At which biaxial strain in the (001) plane does ScPb2SbO6 (Fm-3m) attain a density of 8.339 g/cm³, within 0.030 g/cm³? The question was addressed by a series of PBEsol calculations in Quantum ESPRESSO. Only the settings 0, +1.5, +3 and +4.5 % can be used for the runs.

The search was started at +4.5 %, where a value of 7.978 g/cm³ was obtained. Because stretching a crystal usually lowers its density, a result that is too low indicates on which side the next setting lies. +3 % was therefore run, giving 8.149 g/cm³. Joining the last two results by a straight line puts the target at roughly +1.3 %. At +1.5 %, the nearest available setting, the result was 8.320 g/cm³. This lies within the tolerance, and the search was completed.

For reference, the runs described above are tabulated below in order of execution.

```
strain (%)  density (g/cm³)
4.5                   7.978
3                     8.149
1.5                   8.320
```